This search goes through 10 crystals of space group Pmmm until one reaches a density of 9.069 g/cm³ within 0.300 g/cm³. Calculations use LDA in VASP, one candidate at a time.

The mean atomic mass of each candidate is already known:

| candidate | mean atomic mass (u) |
|---|---|
| Rb4BrCl3 | 66.0 |
| TaVSi2 | 72.0 |
| TlCuO | 94.6 |
| Mn2NiAuO4 | 53.7 |
| Ta5Nb | 166.3 |
| TiMn2AuO4 | 52.3 |
| MnFe2Ni8Pt | 69.3 |
| Cs4BrCl3 | 89.7 |
| K4BrCl3 | 42.8 |
| Na4BrCl3 | 34.8 |

Previous results for crystals of space group Pmmm show mean atomic mass and density rising together in most cases, with a higher mean atomic mass usually paired with a higher density. This guides the selection. The first candidate is K4BrCl3, with a density of 2.824 g/cm³. Since the value is too low, we choose TlCuO, whose mean atomic mass is higher at 94.6 u. The result is 8.953 g/cm³. The search therefore ends here, with this crystal as the one sought.